Candidates: 11 crystals of space group Cm. Target: a minimum direct gap of 0.4 eV, within 0.1 eV. Method r2SCAN, code VASP, one candidate per run. The structures used here come from an earlier relaxation with PBEsol.

Each candidate's mean atomic mass is available in advance, as listed here.

```
candidate	mean atomic mass (u)
CdHg2S3	101.6
AlGa4InAs6	72.5
HfGe3O8	43.7
YAl3In2N6	40.3
YScIn2N4	52.4
ScIn3N4	55.7
Lu2AlGaO6	54.3
Y3Al3In2N8	43.1
Al3In2Sb2As3	77.9
Y2HfSiO7	45.1
Cs3Rb5O4	74.2
```

Trend from earlier results, limited to crystals of space group Cm: higher mean atomic mass, mostly smaller minimum direct gap. Candidates are picked accordingly. Starting with AlGa4InAs6 gives a minimum direct gap of 1.0 eV. To bring the value down, Al3In2Sb2As3 is taken next, with a higher mean atomic mass of 77.9 u. It gives 1.1 eV. The result for Al3In2Sb2As3 lies further from the target, although the mean atomic mass suggested otherwise. The search continues with this in mind. Since the value is above the target, a candidate with a higher mean atomic mass follows: CdHg2S3, at 101.6 u. Result: 0.3 eV. It matches the target of 0.4 eV. Search complete after three runs.